Using PBEsol in VASP, we will search for the biaxial strain in the (001) plane at which the density of SnTe (rock salt) comes to 6.69 g/cm³, allowing a deviation of 0.03 g/cm³. For this question, the allowed settings are -2, -1, 0, +1 and +2 %. A run at any other setting is not possible.

The first calculation, at -2 %, gives 6.84 g/cm³.

So far the value is too high. Since stretching a crystal usually lowers its density, the next setting should lie on the side this points to, so we try -1 %. It gives 6.71 g/cm³.

That is within the tolerance of the target, so the search is finished.